Searching crystals that contain barium for a target bulk modulus

We want a crystal among 13 crystals that contain barium whose bulk modulus is 30.0 GPa to within 5.0 GPa. Each candidate is calculated separately with SevenNet-0 in SevenNet 0.13.0. The table lists the formation energy of each candidate, taken from earlier calculations.

| candidate | structure | formation energy (eV/atom) |
|---|---|---|
| BaPbF6 | R-3m | -2.67 |
| BaInH3 | cubic perovskite | -0.14 |
| BaTaO3 | cubic perovskite | -2.91 |
| BaSbO3 | R-3 | -2.07 |
| Ba2ZrHfO6 | P4/mmm | -3.35 |
| Ba2SrZr3O9 | Pmm2 | -3.25 |
| BaCuAgO2 | C2/c | -1.28 |
| BaSrZrTiO6 | Pmmm | -3.19 |
| BaSrHfSnO6 | R-3m | -2.83 |
| Ba2Pt3O8 | R-3m | -1.25 |
| BaHfSO2 | P4/mmm | -2.76 |
| Ba2ScBiO6 | P4/mmm | -2.42 |
| BaCaHf2O6 | Pmm2 | -3.36 |

In earlier results on crystals that contain barium, the bulk modulus was mostly lower for those with a higher formation energy. This trend guides the choice.

The search starts with BaSrHfSnO6, which yields 149.2 GPa.

The value is too high. Moving to a higher formation energy, we take BaInH3, whose formation energy is -0.14 eV/atom, and obtain 31.6 GPa.

This crystal is the one that was looked for, so the search ends after two runs.